The goal is the biaxial strain in the (001) plane at which CaCl2 (fluorite) has a static permittivity of 11.05, to within 0.10. Runs use PBEsol in VASP. The calculations can be run at 0, +1, +2 and +3 % and at no other settings.

The search begins at 0 %, with a result of 9.78. Since the first run already sat at the end of the range and fell short of the target, only settings on one side are left. Next is +2 %: 11.01. This is within tolerance: +2 % gives 11.01 against a target of 11.05, after two runs.